A search of crystals of space group R-3c by minimum direct gap

Among 12 crystals of space group R-3c, I searched for one with a minimum direct gap of 2.4 eV, within 0.2 eV. The calculations used PBEsol in the unnamed plane-wave code, one candidate per run.

Each candidate's formation energy is known from earlier calculations, as follows:

```
candidate	formation energy (eV/atom)
NaBiO3	-1.15
LiBiO3	-1.25
La2O3	-3.41
AlInO3	-2.28
AlBO3	-2.79
Al2O3	-3.10
Co2O3	-1.14
ScBiO3	-2.36
TeO3	-0.88
ScBO3	-3.09
Cs6Cl4O	-1.78
LaScO3	-3.58
```

I went by a trend seen in earlier results for crystals of space group R-3c. Those with a higher formation energy mostly have a smaller minimum direct gap.

The search began with La2O3. That gives 4.0 eV. Too high, so I picked AlBO3, whose formation energy is higher at -2.79 eV/atom. Its result is 5.9 eV. AlBO3 took the result further from the target. That shows the formation energy is only a rough guide. Since we are above the target, we move to a higher formation energy. The candidate is Co2O3 (-1.14 eV/atom), and it gives 0.6 eV. The linear estimate from the last two results points to a formation energy near -1.70 eV/atom. The closest remaining candidate is Cs6Cl4O, with -1.78 eV/atom. Its result is 2.3 eV. That matches the target of 2.4 eV. The search ends with this crystal, after four runs.